In this section I look for the biaxial strain in the (001) plane that brings the volume per atom of K3ZnH5 (I4/mcm) to 16.65 Å³, within 0.03 Å³, with calculations done in GPAW at the PBEsol level. Only the settings -1.5, -0.75, 0, +0.75 and +1.5 % were available for the runs.

A first run was made at 0 % and gave 16.48 Å³. It is known that stretching a crystal usually gives it more volume. As the current value was too low, this pointed towards +1.5 %, and that run returned 16.82 Å³. According to a straight line through the last two points, the target lies at about +0.75 %. The nearest setting that can be used is +0.75 %, which gives 16.65 Å³. As this falls within the allowed deviation from 16.65 Å³, the search stopped here, having taken three runs in total.